The volume per atom of AlN (zinc blende) is to reach 17.221 Å³, within 0.500 Å³, by choice of the share of N replaced by P. Runs use PBEsol in Quantum ESPRESSO 7.5. The available settings are limited to 0, 25, 50, 75 and 100 %.

First run at 50 %: 14.758 Å³.
Too low. With one run the direction is unknown, so a second run is made at 100 %: 20.430 Å³.
A straight line through the last two runs reaches the target at about 72 %. The nearest available setting, 75 %, gives 17.351 Å³.
That is close enough to the target, so the search stops here.